**WSe2 (P6_3/mmc): adjusting shear strain between [1-100] and [11-20] to reach a given mean nearest-neighbour distance**

At what shear strain between [1-100] and [11-20] does WSe2 (P6_3/mmc) have a mean nearest-neighbour distance of 2.542 Å, to within 0.001 Å? I find out with calculations in VASP, using rev-vdW-DF2. I can only run calculations at the following settings: 0, +1.12, +2.25 and +3.38 %.

I start at 0 % and obtain 2.546 Å. I began at an extreme setting, and the value came out too high. That leaves the settings on a single side, and of these I take +2.25 % next. The result is 2.538 Å. A straight line through the last two runs reaches the target at about +1.1 %. The nearest setting available is +1.12 %, which gives 2.542 Å. That meets the target: at +1.12 % the value is 2.542 Å, after three runs in all.